The question is which of 9 crystals of space group P-43m has a Debye temperature of 1543 K. A tolerance of 20 K is allowed. Each candidate is calculated one at a time with r2SCAN in VASP 6.6.1.

Earlier calculations give the mean nearest-neighbour distance of each candidate. The table lists these values.

```
candidate  mean nearest-neighbour distance (Å)
MgHg3Te4                                  2.82
B4PN3                                     1.67
Cd3PbTe4                                  2.89
In4AsN3                                   2.26
AlIn3N4                                   2.01
Si7Ge                                     2.36
Al4P3N                                    2.12
Si7C                                      2.13
Sn5C3                                     2.33
```

We limit the rule to crystals of space group P-43m. For these, earlier results show that a larger mean nearest-neighbour distance mostly means a lower Debye temperature. The next candidate is chosen accordingly. The search begins with Sn5C3. It gives 312 K. The value is too low. We choose B4PN3, whose mean nearest-neighbour distance is smaller, at 1.67 Å. It returns 1540 K. The result meets 1543 K. So this crystal is the answer.